At what biaxial strain in the (001) plane does the maximum zone-centre phonon frequency without LO shift of GaAl3N4 (P-43m) reach 701.67 cm⁻¹, within 2.00 cm⁻¹? We answer this with PBE calculations in VASP 6.6.1. The settings open to us are limited to -2, -1, 0, +1 and +2 %.

We started at 0 %, which gives 691.82 cm⁻¹.

Too low, but a single run gives no direction, so we added a run at -2 %. It gives 715.01 cm⁻¹.

The last two points, joined by a straight line, meet the target at about -0.8 %. We used -1 %, the nearest setting, which gives 702.94 cm⁻¹.

That meets the tolerance, and the search finishes after three runs.